**Search over the strain along [010] under uniaxial stress for a target volume per atom of Al4GaInP6 (C222)**

The strain along [010] under uniaxial stress at which the volume per atom of Al4GaInP6 (C222) reaches 21.613 Å³, within 0.010 Å³, is sought by calculations with SevenNet-l3i5 in SevenNet. No settings other than -1.5, -0.75, 0, +0.75 and +1.5 % were considered in the runs.

The first calculation, at 0 %, results in 21.669 Å³. It is known that stretching a crystal usually gives it more volume. As the current value is too high, -1.5 % is run next and gives 21.567 Å³. From the last two runs, a straight line suggests about -0.82 %. The closest setting available is -0.75 %, which yields 21.618 Å³. This result lies within the tolerance, so no further runs are made.